At which biaxial strain in the (0001) plane does the volume per atom of Sc2TaNbSe6 (R3) reach 23.42 Å³, within 0.04 Å³? Calculations with SevenNet-0 in SevenNet 0.13.0 answer this. Calculations can be run only at the settings 0, +1, +2 and +3 %, so the answer has to be taken from among these values.

The result of the first run, at 0 %, is 22.92 Å³. Here the value is too low, and stretching a crystal usually gives it more volume. This points to +1 % as the next setting, which yields 23.17 Å³.

Following a straight line through the last two runs, the target lies near +2.0 %. The next run uses +2 %, the nearest setting, and gives 23.42 Å³. Since this falls within the tolerance, the search is complete after three runs.